## Screening crystals of three elements for a chosen transverse speed of sound

In this example we search 12 crystals of three elements for a transverse speed of sound of 2.171 km/s, allowing 0.100 km/s, and we calculate the transverse speed of sound of one candidate at a time with SevenNet-0 in SevenNet 0.13.0. The mean atomic mass of each candidate is known beforehand and is listed below.

| candidate | mean atomic mass (u) |
|---|---|
| AlInS3 (R-3) | 47.6 |
| TiNbC (P3m1) | 50.9 |
| WMoO6 (P4/mmm) | 47.0 |
| Al2FeRu (P4/mmm) | 52.7 |
| TaNbW2 (P4/mmm) | 160.4 |
| Al4SnO8 (C2/m) | 27.3 |
| GaB3As4 (Pmm2) | 50.2 |
| Cd2TeSe (R3m) | 107.8 |
| Al3GaH12 (R-3m) | 10.2 |
| TiCoSb (half-Heusler) | 76.2 |
| TiWSi2 (Pmc2_1) | 72.0 |
| Ti6AlSn (P-3m1) | 54.1 |

Within crystals of three elements, earlier results show that a lower transverse speed of sound is mostly found together with a higher mean atomic mass, and we let this guide the choice.

We start with TiWSi2, whose transverse speed of sound comes out as 2.512 km/s.

As the last result is too high, we pick TiCoSb, whose mean atomic mass of 76.2 u is higher, and find 2.123 km/s.

That falls within the tolerance, so the search ends here with this crystal after two runs.